This search goes through 16 crystals that contain aluminium to find a Young's modulus of 280 GPa, within 9 GPa. We calculate the Young's modulus with r2SCAN in the unnamed code for one crystal at a time. For each candidate, the formation energy is already known from earlier calculations:

```
candidate           formation energy (eV/atom)
Al4Rh3Ru (Im-3m)                         −1.11
Sc4AlRu3 (Im-3m)                         −0.58
BaAlSi (P-6m2)                           −0.47
ScAl2In3N6 (P31m)                        −0.84
Sc3AlN4 (R-3m)                           −1.95
Al3CuP2Te2 (P-4m2)                       −0.55
ScAlO3 (R-3)                             −3.52
Mo2AlC (P-6m2)                           −0.11
ScZnAlO4 (Imma)                          −2.99
Al4PN3 (P-43m)                           −1.10
ScAlIn2O6 (P-6m2)                        −2.64
Hf3AlN (Cmcm)                            −1.05
ScAlGa2N4 (P-42m)                        −1.12
TiAlPt2 (P4mm)                           −0.93
Al5GaAs6 (P31m)                          −0.60
Al2CoAu (Heusler)                        −0.26
```

To choose among the candidates, the search uses what earlier results show for crystals that contain aluminium, namely that a higher formation energy mostly comes with a lower Young's modulus.

For ScZnAlO4, the first candidate, the calculated Young's modulus is 233 GPa. Since the value is too low, we choose ScAlO3, with a lower formation energy of −3.52 eV/atom. The calculation gives 275 GPa. So the search ends here, with the crystal it looks for.